### Films that contain oxygen: selection by electron affinity

Which of 11 films that contain oxygen has an electron affinity of 1.806 eV, within 0.200 eV? Candidates are calculated one by one with PBE in Quantum ESPRESSO.

Mean nearest-neighbour distance of the candidates, from earlier calculations:

| candidate | crystal structure | film | mean nearest-neighbour distance (Å) |
|---|---|---|---|
| ZrO2(100) | P4_2/nmc | 9.0 Å | 2.07 |
| Ga2O3(0001) | – | 9 Å, Ga at the surface | 1.90 |
| SiGeO4(010) | P2_1/c | 4.4 Å | 1.75 |
| Zn3CdO4(11-20) | P3m1 | 8.4 Å | 1.98 |
| YClO(100) | P4/nmm | 9.8 Å | 2.44 |
| SiO2(110) | rutile | 9.0 Å | 1.75 |
| La2O3(0001) | P-3m1 | 6.2 Å | 2.44 |
| CaZrO3(100) | Pnma | 11.6 Å | 2.09 |
| TiSiO4(010) | Cmmm | 12.7 Å | 1.82 |
| TaNO(001) | C2/m | 12.9 Å | 1.95 |
| V2Mn2O7(110) | C2/m | 15.3 Å | 1.80 |

Earlier results on films that contain oxygen show a trend: where mean nearest-neighbour distance is larger, electron affinity is mostly smaller. Candidates are chosen with this in mind.

TiSiO4(010) is run first and gives 6.485 eV. This is too high, so a crystal with a larger mean nearest-neighbour distance comes next: YClO(100), whose mean nearest-neighbour distance is 2.44 Å. It gives 1.752 eV. Target met. This crystal ends the search after two runs.